For Li6CS (P-6m2), we search for the biaxial strain in the (0001) plane at which the density equals 1.39 g/cm³ within 0.01 g/cm³. All runs use PBE in GPAW 26.7.0. Only -1.5, 0, +1.5 and +3 % are available as settings for the runs.

The search begins at +3 %, which gives 1.35 g/cm³.

We know that stretching a crystal usually lowers its density. With the current value too low, this points to +1.5 %, which yields 1.39 g/cm³. We accept this result, since it falls within the tolerance around the target 1.39 g/cm³. The search ends after two runs.